This protocol describes a search for the strain along [001] under uniaxial stress at which the band gap of ScAlO3 (Pnma) equals 4.59 eV within 0.02 eV. All runs use PBEsol in Quantum ESPRESSO. For this question, only the settings -3, -1.5, 0, +1.5 and +3 % are open to us in the runs.

Run 1 is made at 0 %. Result: 4.66 eV. This is too high, and one point alone does not tell us which way to move. The second run, at -1.5 %, gives 4.74 eV.

The last two runs, joined by a straight line, point to roughly +1.3 %. At +1.5 %, the nearest setting available, the result is 4.58 eV. With this, the target of 4.59 eV is met within the tolerance, and the search stops.